Among 12 crystals that contain zinc, the one with a band gap of 2.0 eV, within 0.1 eV, was sought. The band gap was calculated for one candidate at a time at the HSE06@PBE level with GPAW 26.7.0. The structures used here were obtained from a preceding relaxation with PBEsol. The candidates are listed below together with their known mean atomic mass.

| candidate | structure | mean atomic mass (u) |
|---|---|---|
| Zn3Te2S | I-4m2 | 81 |
| Zn2SnO4 | spinel | 45 |
| MgZn7Cd2Te10 | Pm | 99 |
| Mg3ZnSe4 | P-43m | 57 |
| Mg4ZnCdO6 | P-3m1 | 31 |
| Zn3Cd3Te5S | Cm | 100 |
| ZnSiN2 | R-3m | 30 |
| ZnCd3F8 | Cmmm | 46 |
| MgZnO2 | P-6m2 | 30 |
| Zn6Se5S | P3m1 | 68 |
| NaLiZnS2 | I-4m2 | 32 |
| MgZnCd2Se4 | Pm | 79 |

The choice of the next candidate was based on earlier results for crystals that contain zinc, according to which a higher mean atomic mass is mostly accompanied by a smaller band gap.

Initially, NaLiZnS2 was calculated, and its band gap was found to be 3.1 eV. As the value was too high, Mg3ZnSe4 was taken next because of its higher mean atomic mass of 57 u. A value of 3.1 eV was obtained. A crystal with a higher mean atomic mass was required, since the result was too high. For Zn3Te2S, with 81 u, the calculation yielded 2.0 eV. This crystal matches the target of 2.0 eV within the tolerance and was accordingly taken as the result of the search.